## Finding the strain along [0001] under uniaxial stress at which AlCu2Ag2 (R3m) reaches a chosen density

Calculations with PBEsol in Quantum ESPRESSO 7.5 are used to find out which strain along [0001] under uniaxial stress brings the density of AlCu2Ag2 (R3m) to 8.522 g/cm³, to within 0.006 g/cm³. Calculations can only be carried out at the following settings: 0, +1.2, +2.4 and +3.6 %.

A first run is made at 0 %, and it gives 8.555 g/cm³. Because stretching a crystal usually lowers its density, and the value at this point is too high, it makes sense to move to +2.4 %. This run gave 8.469 g/cm³. From the last two runs, a straight line would reach the target near +0.9 %. Since the nearest available setting is +1.2 %, the next run uses it and gives 8.519 g/cm³. With this value inside the tolerance, the search is finished.

All of these runs are collected in the following table, in the order they were carried out.

| strain (%) | density (g/cm³) |
|---|---|
| 0 | 8.555 |
| 2.4 | 8.469 |
| 1.2 | 8.519 |